### Which pressure gives NiSi (Pnma) the shortest interatomic distance we want?

The task is to find the pressure at which NiSi (Pnma) has a shortest interatomic distance of 2.268 Å, within 0.001 Å. I use r2SCAN in the unnamed plane-wave code for the calculations. Runs are available at -2, -1, 0, 0.3, 0.7, 1.5, 3, 5 and 10 GPa and at no other setting.

I begin with 0 GPa, which yields 2.265 Å.

The value so far is too low. Since pressure usually brings the atoms closer together, I know which side to search on, and I try -2 GPa next. It gives 2.271 Å.

By a straight line through the two most recent points, the target lies at about -1.00 GPa. At -1 GPa, the closest setting I can use, I get 2.268 Å.

Close enough: the search finishes here, after three runs in total.